# A search among crystals that contain phosphorus for a given volume per atom

The goal is a volume per atom of 19.49 Å³, within 0.80 Å³. We test 11 crystals that contain phosphorus one by one, using SevenNet-0 in SevenNet 0.13.0.

The mean atomic mass is known for every candidate. It is listed below.

| candidate | structure | mean atomic mass (u) |
|---|---|---|
| Zn2CdP2 | P-42m | 61.02 |
| K3Ag3P2 | Pmmm | 62.86 |
| Ca3Ag3SbAsP | P-6 | 74.61 |
| Al2Ga4Sb3P3 | P-4m2 | 65.92 |
| Si5GeP8 | Pm | 32.92 |
| AlB3P2N2 | P3m1 | 18.67 |
| MoP | WC type | 63.46 |
| Nb2P5 | Pnma | 48.67 |
| LiFe6P4 | P-6m2 | 42.36 |
| In6BiSbAs2P2 | C2 | 102.62 |
| KYZn6P5 | I4mm | 51.93 |

Earlier results for crystals that contain phosphorus show that a higher mean atomic mass mostly goes with a larger volume per atom. This guides the choice.

A first calculation, for AlB3P2N2, gives 9.94 Å³. Since the value is too low, we try LiFe6P4. Its mean atomic mass of 42.36 u is higher. The result is 11.12 Å³. Below the target, the search moves to a higher mean atomic mass and takes Al2Ga4Sb3P3 (65.92 u). This gives 24.85 Å³. Linear estimate: a mean atomic mass of about 56.72 u. Nearest remaining candidate: Zn2CdP2, at 61.02 u. Result: 20.64 Å³. This is too high, so a crystal with a lower mean atomic mass is next: KYZn6P5, with 51.93 u. It gives 19.98 Å³. This crystal matches the target of 19.49 Å³. No further candidates are needed.